# Searching crystals that contain platinum for a chosen band gap

Using TPSS in VASP, we search 11 crystals that contain platinum for one with a band gap of 0.54 eV, allowing a deviation of 0.05 eV. Candidates are calculated one at a time.

The table below collects the volume per atom of the candidates, taken from earlier calculations.

| candidate | volume per atom (Å³) |
|---|---|
| K2PtC2 (P-3m1) | 24.58 |
| Na2PtC2 (P-3m1) | 18.63 |
| PtS (P4_2/mmc) | 18.93 |
| Al4NiPt3 (R3) | 14.10 |
| K2PtI6 (Fm-3m) | 41.36 |
| AlPt (R-3m) | 14.90 |
| K2PtBr6 (Fm-3m) | 33.25 |
| Pt2SiGe (Pmc2_1) | 15.81 |
| K2PtCl6 (Fm-3m) | 28.55 |
| PtRu2 (P-62m) | 14.12 |
| PtIrW2 (Pmm2) | 15.00 |

The choice of candidate is guided by earlier results for crystals that contain platinum, in which a larger volume per atom mostly came with a larger band gap.

For K2PtBr6, the first candidate, the calculated band gap is 1.37 eV. Too high. The next choice is K2PtC2, with a smaller volume per atom of 24.58 Å³, and it yields 0.99 eV. From a linear estimate, a volume per atom of about 14.31 Å³ should hit the target. Of the remaining crystals, PtRu2 is closest at 14.12 Å³, and its result is 0.00 eV. The linear estimate from the last two results is a volume per atom of about 19.83 Å³. The closest remaining candidate is PtS, with 18.93 Å³, and it yields 0.50 eV. Since this is close enough to 0.54 eV, we have found the crystal and stop here after four runs.